Search over strain along a shortest lattice vector under uniaxial stress for a prescribed mean nearest-neighbour distance of AlBN2 (single layer)

To identify the strain along a shortest lattice vector under uniaxial stress giving a mean nearest-neighbour distance of 1.5463 Å (tolerance 0.0010 Å) for AlBN2 (single layer), we performed PBEsol calculations in GPAW at several settings. Runs are available at 0, +1.5, +3 and +6 % and at no other settings.

Starting at 0 %, we obtain 1.5352 Å.

Given that stretching a crystal usually moves its atoms apart, and that the value found so far is too low, the search continues at +3 %. The result there is 1.5468 Å.

As this falls within the tolerance, the search stops, having taken two runs in total.